**Screening crystals of space group P3m1 by effective electron mass**

We search 15 crystals of space group P3m1 for one with an effective electron mass of 1.07 mₑ, within 0.02 mₑ. Each candidate is calculated in turn with mBJ in VASP 6.6.1. The crystal structures were relaxed beforehand with PBEsol. For each candidate the minimum direct gap is already known from earlier calculations:

```json
[
  {"candidate": "MgSiN2", "minimum direct gap (eV)": 2.43},
  {"candidate": "Zn8SeS7", "minimum direct gap (eV)": 3.14},
  {"candidate": "LuYO3", "minimum direct gap (eV)": 6.46},
  {"candidate": "B3SbAsP", "minimum direct gap (eV)": 2.00},
  {"candidate": "YAl2InN4", "minimum direct gap (eV)": 2.39},
  {"candidate": "Cd2HgTe2Se", "minimum direct gap (eV)": 0.76},
  {"candidate": "MgCdSe2", "minimum direct gap (eV)": 2.65},
  {"candidate": "CaZn2SeS2", "minimum direct gap (eV)": 3.30},
  {"candidate": "Cd4SiGeO8", "minimum direct gap (eV)": 3.36},
  {"candidate": "SiGeSn4O8", "minimum direct gap (eV)": 1.94},
  {"candidate": "Mg2HgTe3", "minimum direct gap (eV)": 1.22},
  {"candidate": "HgPbSeS", "minimum direct gap (eV)": 1.29},
  {"candidate": "Ga2InN3", "minimum direct gap (eV)": 1.52},
  {"candidate": "YGaN2", "minimum direct gap (eV)": 2.53},
  {"candidate": "YScInN3", "minimum direct gap (eV)": 2.85}
]
```

Earlier results for crystals of space group P3m1 show that those with a larger minimum direct gap mostly have a larger effective electron mass. This guides the choice of candidates.

The first candidate is YAl2InN4, and its effective electron mass comes out as 0.35 mₑ. The result is below the target. Next is LuYO3, with a larger minimum direct gap of 6.46 eV, which gives 1.06 mₑ. The search ends here, since this crystal is the one sought.